# Target maximum zone-centre phonon frequency without LO shift: candidates from crystals that contain copper

Runs with MACE-MPA-0 in MACE are made on 14 crystals that contain copper, one candidate at a time, to find one with a maximum zone-centre phonon frequency without LO shift of 174.90 cm⁻¹ to within 8.00 cm⁻¹. Known values of mean atomic mass for all candidates:

| candidate | structure | mean atomic mass (u) |
|---|---|---|
| Ta3Cu4 | I4/mmm | 113.9 |
| AlCoNiCu | F-43m | 52.0 |
| Cu2AgPd3Sn2 | Pm | 99.0 |
| Al3Ni2Cu2 | C2/m | 46.5 |
| Nb3Al4Co3Cu2 | C222 | 57.5 |
| VCu3 | Pmmn | 60.4 |
| NaLiCu2S2 | Immm | 36.9 |
| Fe2NiCu | P3m1 | 58.5 |
| Co2Ni2Cu | R-3m | 59.8 |
| AlCu2Ru | P4/mmm | 63.8 |
| Cu3SeO2 | P-6m2 | 50.3 |
| FeCu3 | Cu3Au type | 61.6 |
| Al4CuAg | I422 | 46.6 |
| Al7Co4Cu3 | P3m1 | 43.9 |

The choice is steered by earlier results for crystals that contain copper, in which mean atomic mass and maximum zone-centre phonon frequency without LO shift mostly move in opposite directions, a higher mean atomic mass going with a lower maximum zone-centre phonon frequency without LO shift.

First up is AlCu2Ru, which gives 259.44 cm⁻¹.

Above target, hence a candidate with a higher mean atomic mass: Cu2AgPd3Sn2, with 99.0 u, giving 175.28 cm⁻¹.

That matches the target of 174.90 cm⁻¹. Search closed after two runs.